## Determination of the pressure at which ScB2 (P6/mmm) attains a given mean nearest-neighbour distance

For ScB2 (P6/mmm), the mean nearest-neighbour distance depends on the pressure. The aim is to find the setting that gives 2.0489 Å within a tolerance of 0.0020 Å, and MACE-MPA-0 calculations in MACE 0.3.16 are used for this. It is assumed that runs are possible at 0, 3, 6 and 12 GPa and at no other settings.

The first run, at 6 GPa, gives 2.0301 Å. The next setting is fixed by the observation that pressure usually brings the atoms closer together. As the present value is too low, the run is made at 0 GPa. It gives 2.0488 Å. The result agrees with the target within the tolerance, so the search is stopped after two runs.